## LiZnN (half-Heusler): determination of the strain along [111] under uniaxial stress required for a specified lattice thermal conductivity at 300 K

This memo sets out a search for the strain along [111] under uniaxial stress giving LiZnN (half-Heusler) a lattice thermal conductivity at 300 K of 14.52 W/(m K) within 0.05 W/(m K), using PBEsol calculations in VASP 6.6.1. Calculations can only be run at the following settings: -1, -0.5, 0, +0.5 and +1 %.

The first run, at 0 %, gives 15.27 W/(m K).

The result exceeds the target, but one run cannot show the trend. A second run at -0.5 % gives 15.43 W/(m K).

Wrong direction: the next run was therefore at +1 %, on the opposite side, and gives 14.55 W/(m K).

The value falls within tolerance, which concludes the search after three runs.

The following table summarises every run, in the sequence in which each was made.

```
strain (%)  lattice thermal conductivity at 300 K (W/(m K))
0                                                     15.27
-0.5                                                  15.43
1                                                     14.55
```